**Adjustment of biaxial strain in the (0001) plane for a prescribed density of Ba6NaLiN2 (P-6m2)**

At which biaxial strain in the (0001) plane does the density of Ba6NaLiN2 (P-6m2) reach 3.400 g/cm³, within 0.010 g/cm³? This is determined by calculations with RPBE in SIESTA 5.4.2. No settings other than 0, +1, +2 and +3 % were considered in the calculations.

First, a run at 0 % is performed, giving 3.527 g/cm³.

The next run used +1 %, which gave 3.461 g/cm³. This setting was chosen on the side indicated by physics, since stretching a crystal usually lowers its density and the preceding value was too high.

The last two runs, joined by a straight line, place the target at about +1.9 %. At +2 %, the nearest setting available, 3.397 g/cm³ is obtained.

The target 3.400 g/cm³ is thereby reached within the tolerance, and no further runs were made.